The task was to find, by calculation with r2SCAN in the unnamed code, the biaxial strain in the (111) plane at which GaCo (CsCl type) has a volume per atom of 11.73 Å³ within 0.02 Å³. I should say that runs are possible at -1.5, -0.75, 0, +0.75 and +1.5 % and at nothing in between.

The first setting tried was 0 %, and it gave 11.50 Å³.

Up to now the value is too low. It is known that stretching a crystal usually gives it more volume. Following that, the search moves on to +1.5 %, where the result is 11.74 Å³. That meets the target within the tolerance, so there was no need to go further. In all, the search used two runs.